## Biaxial strain in the (010) plane and the volume per atom of In5Ag4Au3 (Cm)

The aim is to find the biaxial strain in the (010) plane at which the volume per atom of In5Ag4Au3 (Cm) reaches 19.328 Å³, within 0.020 Å³. Calculations with PBEsol in VASP are used to answer this. Calculations are available only at -2.25, -1.5, -0.75 and 0 %, so the question can be answered only for these settings.

For the first run, at 0 %, the value obtained is 19.654 Å³.

It is known that stretching a crystal usually gives it more volume. With the current value too high, the search therefore continues at -1.5 %, where the result is 19.333 Å³.

That value is acceptable, and the search is complete.